The target is a minimum direct gap of 0.5 eV, within 0.1 eV, and the candidates are 12 crystals of space group P3m1. Calculations with PBEsol in VASP are run for one candidate after another.

Before the search begins, the mean nearest-neighbour distance of each candidate is taken from earlier calculations and listed in the table that follows.

```
candidate    mean nearest-neighbour distance (Å)
Ca2Zn2SeS3                                 2.426
TiSi4C5                                    1.901
MgCd3Te2Se2                                2.690
CaZnCdSe3                                  2.566
BeCd5Te4Se2                                2.644
YGaInN3                                    2.269
B3P2N                                      1.768
Cd5HgSe3S3                                 2.571
ZnSnSe2                                    2.539
Na3LiS4                                    2.481
Mg3BeO4                                    1.840
Mg4Te2SeS                                  2.598
```

The choice of candidates is guided by earlier results for crystals of space group P3m1: there, a larger mean nearest-neighbour distance mostly comes with a smaller minimum direct gap.

For the first candidate, TiSi4C5, the calculation gives 1.5 eV. The last result exceeds the target, so YGaInN3 is calculated next, with a larger mean nearest-neighbour distance of 2.269 Å. It gives 1.4 eV. The result is above the target. The search therefore moves to a crystal with a larger mean nearest-neighbour distance, Mg4Te2SeS (2.598 Å), which gives 1.7 eV. The calculation for Mg4Te2SeS did not follow the rule of thumb and moved away from the target. This means the mean nearest-neighbour distance does not account for everything, and further candidates are tried. Since the value is too high, a candidate with a larger mean nearest-neighbour distance is chosen next. This is MgCd3Te2Se2, whose mean nearest-neighbour distance is 2.690 Å, and its result is 0.5 eV. This crystal is the one that was looked for, so the search ends here.